Selecting from crystals of space group Pm by target band gap

One candidate at a time, the band gap of 11 crystals of space group Pm is calculated with LDA in GPAW until one comes to 1.4 eV within 0.1 eV. All structures were relaxed with r2SCAN before these calculations. Listed below is the mean atomic mass of each candidate, known beforehand.

```json
[
  {"candidate": "Pt8Si7Ge", "mean atomic mass (u)": 114.4},
  {"candidate": "Si2GeSn3N8", "mean atomic mass (u)": 42.6},
  {"candidate": "Al2GaInP4", "mean atomic mass (u)": 45.3},
  {"candidate": "ZnAl2SnN4", "mean atomic mass (u)": 36.8},
  {"candidate": "Ga2InBAs4", "mean atomic mass (u)": 70.6},
  {"candidate": "Pb2TeSe", "mean atomic mass (u)": 155.2},
  {"candidate": "Si3Ge3N8", "mean atomic mass (u)": 29.6},
  {"candidate": "CoNi2PtB4", "mean atomic mass (u)": 51.8},
  {"candidate": "Al3Ga5C6", "mean atomic mass (u)": 35.8},
  {"candidate": "Ca4Cl5F3", "mean atomic mass (u)": 32.9},
  {"candidate": "ZnCd3Se4", "mean atomic mass (u)": 89.8}
]
```

The choice is guided by earlier results for crystals of space group Pm: where the mean atomic mass is higher, the band gap is mostly smaller.

A first calculation, for Si3Ge3N8, gives 3.4 eV. Above target. Next is Ga2InBAs4, whose mean atomic mass is higher, at 70.6 u. It returns 0.0 eV. Drawing a straight line through the last two points gives a mean atomic mass of roughly 53.7 u. Nearest among the rest is CoNi2PtB4 (51.8 u), yielding 0.0 eV. Below target. Next is Ca4Cl5F3, whose mean atomic mass is lower, at 32.9 u. It returns 4.7 eV. By a linear estimate, the target corresponds to a mean atomic mass of about 46.2 u. Of the remaining candidates, Al2GaInP4 is closest at 45.3 u. Its result is 1.4 eV. The search ends with this crystal, which meets the target after five runs.